Picking a crystal by net spin moment per atom among films that contain boron

The goal is a net spin moment per atom of 0.688 μB, within 0.040 μB. There are 12 films that contain boron to choose from, and each is calculated with PBEsol in GPAW 26.7.0 only when needed. Before starting, look at the density of states near the Fermi level of the candidates, which earlier calculations provide:

| candidate | crystal structure | film | DOS within 0.2 eV of the Fermi level (states/eV per atom) |
|---|---|---|---|
| Fe3NiB2(110) | Fmm2 | 7.2 Å | 0.68 |
| Mn3BP2(100) | – | 8 Å, B at the surface | 0.72 |
| Cr2AlB2(100) | Cmmm | 5.8 Å | 0.53 |
| Co2B(101) | I4/mcm | 6.4 Å | 1.23 |
| FeCoB(010) | Ima2 | 7.5 Å | 0.84 |
| Fe3Co2Ni5B10(010) | – | 7 Å, Co at the surface | 0.55 |
| MnFeB2(010) | Pmc2_1 | 4.0 Å | 0.77 |
| CrB2(11-20) | – | 7 Å, Cr at the surface | 0.61 |
| CoNiB(110) | Fmmm | 3.6 Å | 1.09 |
| FeCo2NiB4(010) | – | 8 Å, Ni at the surface | 0.66 |
| CrFeB2(010) | Pmc2_1 | 12.2 Å | 0.71 |
| CrB(001) | Cmcm | 8.7 Å | 0.76 |

Among films that contain boron, earlier results show that a higher density of states near the Fermi level mostly goes with a larger net spin moment per atom. We use this to choose the next candidate.

First, CrB2(11-20) is calculated, giving 0.126 μB. That is too low, so the next candidate should have a higher density of states near the Fermi level: FeCoB(010), with 0.84 states/eV per atom. It gives 1.028 μB. Drawing a straight line through the last two results gives a density of states near the Fermi level of about 0.75 states/eV per atom. The closest remaining candidate is CrB(001), at 0.76 states/eV per atom, which gives 0.194 μB. A straight line through the last two results puts the target at a density of states near the Fermi level of about 0.81 states/eV per atom. Among the candidates left, MnFeB2(010) comes nearest (0.77 states/eV per atom), and it gives 0.663 μB. Here the search ends, since this is the crystal we wanted.